Search over biaxial strain in the (001) plane for a wanted volume per atom in AlAs (zinc blende)

For AlAs (zinc blende), find the biaxial strain in the (001) plane that gives a volume per atom of 22.72 Å³, within 0.04 Å³. Method LAK, program VASP. Choice of setting is restricted to -3, -2, -1 and 0 %.

First run at 0 %: 23.54 Å³. Stretching a crystal usually gives it more volume. With the value too high, this points to -1 %, which gives 23.27 Å³.

By a linear estimate the target lies at about -3.0 %. Next run at -3 %, the nearest setting: 22.71 Å³. That meets the target of 22.72 Å³ within tolerance after three runs. Search complete.